Finding a crystal with a set minimum direct gap among crystals that contain gallium

In this section I try to find which of 10 crystals that contain gallium has a minimum direct gap of 0.637 eV to within 0.100 eV, calculating the minimum direct gap of one candidate after another with SCAN in GPAW. The crystal structures used here had already been relaxed with r2SCAN before these calculations were carried out.

The table below lists the known mean atomic mass of all the candidates.

<table>
<tr><th>candidate</th><th>structure</th><th>mean atomic mass (u)</th></tr>
<tr><td>Ga8As5P3</td><td>Amm2</td><td>64.08</td></tr>
<tr><td>Al2Ga3InP6</td><td>P3m1</td><td>46.98</td></tr>
<tr><td>GaInS2</td><td>I222</td><td>62.17</td></tr>
<tr><td>Ga4I7</td><td>R-3m</td><td>106.11</td></tr>
<tr><td>Li2GaInS4</td><td>I-4</td><td>40.83</td></tr>
<tr><td>GaBN2</td><td>P3m1</td><td>27.14</td></tr>
<tr><td>ScGaN2</td><td>P3m1</td><td>35.67</td></tr>
<tr><td>GaInAsP</td><td>R3m</td><td>72.61</td></tr>
<tr><td>GaInN2</td><td>P3m1</td><td>53.14</td></tr>
<tr><td>GaInAg2S4</td><td>I-4</td><td>66.07</td></tr>
</table>

The choice of candidates was guided by earlier results for crystals that contain gallium, which show that those with a higher mean atomic mass mostly have a smaller minimum direct gap.

1. The first candidate is Al2Ga3InP6, whose minimum direct gap comes out as 1.604 eV.
2. This is too high, so the next candidate should have a higher mean atomic mass: GaInAg2S4, with a mean atomic mass of 66.07 u, which gives 1.066 eV.
3. From a linear estimate based on the last two results, the target lies at a mean atomic mass of about 81.29 u. I therefore chose GaInAsP, the nearest remaining candidate with 72.61 u, which gives 0.601 eV.

This value is sufficiently close to the target, so this crystal is the one the search was aiming for.